Using the isotropic strain to reach a target pressure for Mg2Sn (Fm-3m)

Suppose we need the pressure of Mg2Sn (Fm-3m) to be 0.9 GPa, to within 0.1 GPa. At which isotropic strain does that happen? Calculations with PBE in the unnamed code can tell us. Before you choose, check which settings are available. The calculations exist only for -0.86, -0.74, +0.46 and +0.59 %.

The first calculation, at +0.59 %, gives −0.7 GPa.
So far the value is too low. Since compressing the lattice raises the pressure, the next setting should lie on the side this points to, so we try −0.74 %. It gives 0.9 GPa.
Here the result matches the target of 0.9 GPa within the tolerance, and the search ends.